The task is to find, among 11 crystals that contain nitrogen, a crystal whose volume per atom is 12.2 Å³ to within 0.2 Å³. Each candidate is calculated separately using UPET 0.3.1 with PET-OMat-S+D3(BJ). For every candidate I already have the mean atomic mass, given in this table.

```
candidate        mean atomic mass (u)
Y2ScInN4 (Cccm)                  49.2
InAlN2 (R3m)                     42.5
Ca3SbN (Pm-3m)                   51.2
Al2GaN3 (P-3m1)                  27.6
LaLu3N4 (Pm-3m)                  90.0
AlB7N8 (Cm)                      13.4
AlB3P2N2 (Imm2)                  18.7
Ga3B2P4N (R3m)                   36.9
Al2InN3 (P3m1)                   35.1
Si5GeN8 (I-4)                    23.2
YAlIn2N4 (I-4)                   50.2
```

For crystals that contain nitrogen, the volume per atom is mostly larger where the mean atomic mass is higher, according to earlier results. This guided my choice. The first calculation, for YAlIn2N4, gives 14.7 Å³. Above target, so the next candidate is Al2InN3, with a lower mean atomic mass of 35.1 u. It gives 12.1 Å³. This crystal meets the target of 12.2 Å³, and I stopped the search here.